The aim here is to find the biaxial strain in the (0001) plane that gives BaCaSb4O12 (P-31m) an in-plane stress of 3.47 GPa, within 0.40 GPa. I ran the calculations with PBEsol in VASP 6.6.1. The settings are limited to -1.6, -0.8, +0.8 and +1.6 %, so any run has to use one of them.

My first run was at +1.6 %. It gave 4.30 GPa. At this point the result was too high. It is known that more stretching needs more tensile stress, and that told me which side to search on. The next setting was −0.8 %, with a result of −2.26 GPa. The target is enclosed by the results at −0.8 % and +1.6 %, so the next run was at +0.8 %. That gave 2.19 GPa. No setting met the tolerance. The target of 3.47 GPa lies between the results for +0.8 % and +1.6 %, which are neighbouring settings, but neither result is close enough. The closer of the two is +1.6 %, at 4.30 GPa. A straight line between the two results reaches the target at about +1.29 %.